## Thickness of a film with (110) faces as a control parameter for the minimum direct gap of GaAs (zinc blende)

For GaAs (zinc blende), the thickness of a film with (110) faces is varied until the minimum direct gap comes within 0.06 eV of 0.39 eV, with each setting calculated in VASP at the LDA level. These calculations were performed on structures that had already been relaxed at the PBE level. The available settings are limited to 4.1, 10.2, 16.3 and 22.4 Å, and no runs are possible at other values.

Starting at 4.1 Å, the first result is 1.63 eV. With the first run made at a limit of the range and its value too high, settings on only one side are left for consideration. 10.2 Å is selected next. The result is 0.77 eV. The value moved toward the target without reaching it. The setting is therefore advanced further, to 16.3 Å, where 0.55 eV is obtained. To continue the change that moved the value toward the target, the next run is placed at 22.4 Å. The result is 0.41 eV. The target is thereby met within the tolerance, so no further runs are made.